At which pressure does the band gap of AlB3P2N2 (R3m) come to 1.32 eV, give or take 0.01 eV? We answer this with LAK runs in VASP. The structures used here were relaxed with PBEsol first. The available settings are limited to 0, 3, 6 and 9 GPa, and the answer must be sought among these.

At 0 GPa the first run comes out at 1.40 eV. Since the first run already used an extreme setting and its value was too high, the search can only move one way. 6 GPa is next and gives 1.32 eV. This falls within the tolerance of the target, and the search ends after two runs.